For GaSe (P-6m2), we search for the number of layers that brings the ionisation energy to 5.807 eV, accepting any result within 0.040 eV. All runs use HSE06@PBE in GPAW 26.7.0. The structures were not relaxed with the method used for these calculations. They come from an earlier relaxation with PBE+D3(BJ). Runs are available at 1, 2, 3 and 4 layers and at no other settings.

Starting at 1 layer, we get a result of 6.294 eV. With the first run at a limit of the range and its value too high, the remaining choices all lie on one side. The run at 2 layers yields 5.833 eV. The result is close enough to the target of 5.807 eV, and no further runs are needed.